Calculations with LDA in VASP are carried out at several settings of share of K replaced by Cs in order to determine where the refractive index of KCl (CsCl type) reaches 1.71, within 0.01. Runs can be carried out at 0, 33.3, 50, 83.3 and 100 % only.

The first run, at 100 %, gives 1.78. At the extreme setting used first, the computed value is too high. The remaining settings lie on a single side, and 83.3 % is taken next. It gives 1.76. Moving in the same direction as before, the next run is made at 50 %. It gives 1.73. On a linear estimate from the last two runs, the target lies near 28 %. The closest setting available is 33.3 %, and the result there is 1.71. This is sufficiently close to 1.71, and the search concludes at this point.